Find, with MACE-MPA-0 in MACE, the strain along [010] under uniaxial stress that gives Fe4Ni3Pt (Cmmm) a mean nearest-neighbour distance of 2.517 Å within 0.001 Å. The search is restricted to the settings -1, 0, +1 and +2 %.

A first run at 0 % yields 2.529 Å. The value exceeds the target. A second run at -1 %, to find the direction, gives 2.533 Å.

Reversing direction, the run at +1 % gives 2.524 Å. Drawing a straight line through the last two results gives roughly +2.6 %. The closest setting, +2 %, yields 2.517 Å. This is within the tolerance of the target, so the search ends.